Calculations with PBEsol in the unnamed code tell us at which pressure the lattice parameter c of MgSiAs2 (I-42d) equals 10.390 Å within 0.010 Å. The available runs use 0, 0.5, 1 and 2 GPa, and nothing lies in between.

A first run at 0 GPa returns 10.594 Å.

The current result is too high. Since pressure usually shortens the lattice parameters, the next run moves to 1 GPa, which gives 10.494 Å.

A linear estimate gives about 2.04 GPa. Since 2 GPa is the nearest available setting, we run it and get 10.390 Å.

This lies within the tolerance, so the search stops after three runs.